Calculations with PBEsol in GPAW were used to find the biaxial strain in the (0001) plane at which Ge (P6_3/mmc) has a density of 5.254 g/cm³, within 0.020 g/cm³. Only the settings 0, +1.2, +2.4 and +3.6 % can be computed.

The initial run at +2.4 % resulted in 5.046 g/cm³.

So far the result is too low. It is known that stretching a crystal usually lowers its density. The search therefore moves to +1.2 %. There the value is 5.151 g/cm³.

The last two runs define a straight line that meets the target at roughly 0.0 %. The nearest setting we could use was 0 %, and it gave 5.254 g/cm³.

This lies within the tolerance of the target value. No further runs are needed.